### Screening crystals that contain cadmium by their effective electron mass

We are looking for a crystal among 10 crystals that contain cadmium whose effective electron mass is 0.06 mₑ to within 0.01 mₑ. The effective electron mass is calculated for one candidate after another, using r2SCAN in VASP 6.6.1.

For each candidate, the band gap is known from previous calculations. These values are collected here.

```
candidate	structure	band gap (eV)
Mg4CdS5	R3m	2.84
Zn3CdSeS3	P3m1	1.98
Cd2GeSnAsP3	P1	0.74
RbCdBr3	cubic perovskite	1.45
CdGe2SnO7	C2	2.56
ZnCd4SeS4	Cm	1.42
Be2Cd3Te5	R3m	1.54
Sc4ZnCdO8	F-43m	3.63
Zn3CdSi2Ge2O12	P1	3.25
Cd6Te3SeS2	Cm	0.94
```

A useful guide here comes from earlier results for crystals that contain cadmium. In these, a larger band gap is mostly found together with a larger effective electron mass, and we chose candidates accordingly.

Our first choice is RbCdBr3, with a calculated effective electron mass of 0.19 mₑ. That lies above the target, so we move to Cd2GeSnAsP3, which has a smaller band gap of 0.74 eV. The calculation gives 0.06 mₑ. So this is the crystal that was sought, and the search ends at this point.